The question is at which biaxial strain in the (100) plane the volume per atom of SiO2 (Cmcm) reaches 18.43 Å³, within 0.02 Å³. Calculations with r2SCAN in VASP 6.6.1 answer it. Calculations are available only at -0.5, 0, +0.5 and +1 %, so the answer must be chosen from these settings.

In the first run, at 0 %, the value obtained is 18.60 Å³. With the value above the target and no slope available from one run, a second run is made at −0.5 %, giving 18.66 Å³. A linear estimate places the target at about +1.42 %. At +1 %, the nearest available setting, the result is 18.27 Å³. A straight line through the last two runs reaches the target near +0.38 %. The nearest available setting, +0.5 %, gives 18.42 Å³. The target of 18.43 Å³ is thereby reached within the tolerance, after four runs in total.